Which of these 9 crystals that contain zinc has a formation energy of -0.9493 eV/atom, within 0.0800 eV/atom? We'll check them one by one, using WC in SIESTA 5.4.2. First, the volume per atom of each candidate. These come from earlier calculations.

| candidate | volume per atom (Å³) |
|---|---|
| ScZn2Al2InO8 (Pm) | 11.092 |
| KMgZn3AsO3 (Amm2) | 16.657 |
| KZn4AsO3 (P-6m2) | 16.272 |
| Mg3ZnO4 (Pm-3m) | 9.586 |
| MgZn5Te3Se3 (P3m1) | 26.696 |
| Mg2Zn2Te3Se (Pmm2) | 29.541 |
| MgZnSe2 (Pmn2_1) | 24.813 |
| BaZnO2 (Cmcm) | 15.283 |
| Zn2AlInO5 (P6_3/mmc) | 11.484 |

Earlier results on crystals that contain zinc tell us something. Volumes per atom and formation energies mostly rise together there. A larger volume per atom points to a higher formation energy. That guides the search.

For KMgZn3AsO3, the formation energy is -1.1642 eV/atom. That's our starting point.

That's below the target. We go for a larger volume per atom: MgZnSe2, with 24.813 Å³. Result: -0.9267 eV/atom.

That matches -0.9493 eV/atom. This is the one. It took two runs.